The question is this. At what biaxial strain in the (001) plane does the mean nearest-neighbour distance of NaAlSi2O6 (C2/c) reach 1.737 Å, within 0.001 Å? We answer it with PBE calculations in VASP. The available settings are -1.5, -0.75, 0, +0.75 and +1.5 %. No others can be run.

A first calculation at 0 % gives 1.730 Å. The result so far is too low. Physics gives a guide here: stretching a crystal usually moves its atoms apart. Following it, we choose +1.5 % and obtain 1.738 Å. The result falls within the tolerance. No further runs are needed.